The question here is which of 11 crystals of three elements has a minimum direct gap of 5.037 eV, within 0.200 eV. The minimum direct gap is calculated one candidate at a time with PBE+D3(BJ) in CP2K. Structural relaxation had been done separately, with r2SCAN, prior to the calculations reported here. Known values of the mean atomic mass for the candidates are collected in this table.

```
candidate,mean atomic mass (u)
Ga3PN2 (Imm2),44.7
B3PN2 (Imm2),15.2
K5CuS3 (P-62m),39.5
Si2N2O (Cmc2_1),20.0
Zn3SeS2 (P3m1),56.5
AlGa4As5 (Imm2),68.0
Al2In3Sb5 (C2),100.7
NaBF4 (Cmcm),18.3
Ge5SnN8 (R-3m),42.4
K3Li3Bi2 (P-6m2),69.5
K5LiS3 (P-62m),33.2
```

Among crystals of three elements, a higher mean atomic mass has mostly gone together with a smaller minimum direct gap in earlier results. The search uses this as a guide.

Starting with AlGa4As5, we obtain a minimum direct gap of 0.732 eV.

That is below the target, so we choose Si2N2O, whose mean atomic mass of 20.0 u is lower. It gives 5.138 eV.

The search is complete after two runs, with this crystal as the result.